The question addressed is which pressure brings the band gap of Se (P3_221) to 0.779 eV, within 0.030 eV. Answers are obtained from r2SCAN+D3(BJ) calculations carried out in VASP. Within this study, a crystal can be evaluated at 0, 2, 4 and 6 GPa only.

The search begins at 0 GPa, where the result is 1.106 eV.

The first run lay at the limit of the available settings, and its value is too high. Of the settings left, 4 GPa is taken next. The result is 0.550 eV.

According to a linear estimate based on the last two runs, the target should be met at about 2.4 GPa. At 2 GPa, the nearest setting that can be used, the result is 0.772 eV.

The target of 0.779 eV is thereby met within the tolerance, and the search stops here.